The biaxial strain in the (10-10) plane is sought at which the density of Y2ScAlN4 (R-3m) comes to 5.16 g/cm³, within 0.01 g/cm³. The density is calculated with r2SCAN in the unnamed plane-wave code. Runs can be made only at 0, +0.5, +1 and +1.5 %.

At 0 %, the first run gives 5.20 g/cm³.

The value so far is too high. Since stretching a crystal usually lowers its density, the next setting is +1 %, on the side this indicates. It gives 5.13 g/cm³.

The last two runs, joined by a straight line, put the target near +0.57 %. Run at +0.5 %, the closest available: 5.16 g/cm³.

This is within the tolerance, and the search ends.